**Effect of biaxial strain in the (100) plane on the mean nearest-neighbour distance of Zn3CdAg3Sn (Pmm2)**

At what biaxial strain in the (100) plane does the mean nearest-neighbour distance of Zn3CdAg3Sn (Pmm2) come to 2.7493 Å, within 0.0020 Å? Calculations with PBEsol in the unnamed code answer this. Values exist only at -1.6, -0.8, 0, +0.8 and +1.6 %, with no intermediate settings.

At 0 % the result is 2.7265 Å. With the current value too low, the search moves to +0.8 %, because stretching a crystal usually moves its atoms apart. This setting gives 2.7375 Å. By a straight line through the two latest runs, the target lies at about +1.66 %, so +1.6 % is next, giving 2.7486 Å. This meets the target within the tolerance and concludes the search.

The runs are tabulated below in order of execution.

```
strain (%)  mean nearest-neighbour distance (Å)
0                                        2.7265
0.8                                      2.7375
1.6                                      2.7486
```